At which biaxial strain in the (001) plane does the strain normal to the plane of GaP (zinc blende) come to -1.07 %, within 0.10 %? We find out with AM05 in VASP 6.6.1. We can run the calculation only at -1.6, -0.8, +0.8 and +1.6 %.

Run one uses +0.8 % and yields -0.69 %. Physics points the way here: a crystal that is stretched in a plane usually gets thinner across it. With the value too high, we pick +1.6 %. The result is -1.39 %. Two neighbouring settings, +0.8 % and +1.6 %, enclose the target of -1.07 %. Still, both results miss the tolerance, and no setting lies between them. We take +1.6 % as the closest, at -1.39 %. The straight-line estimate for the target is about +1.23 %.